## Control of lattice parameter a in GeSn2 (P-3m1) by pressure

This study identifies, by calculation, the pressure required for the lattice parameter a of GeSn2 (P-3m1) to equal 4.336 Å within 0.006 Å. All runs use PET-OMAD-S as implemented in UPET 0.3.1. No settings other than 0, 1.5, 3 and 4.5 GPa were included in the calculations.

At 0 GPa, the first run returns 4.420 Å. The present value is too high. Because pressure usually shortens the lattice parameters, the appropriate next setting is 3 GPa, and this yields 4.333 Å. Agreement with 4.336 Å is thus achieved within the tolerance, concluding the search after two runs.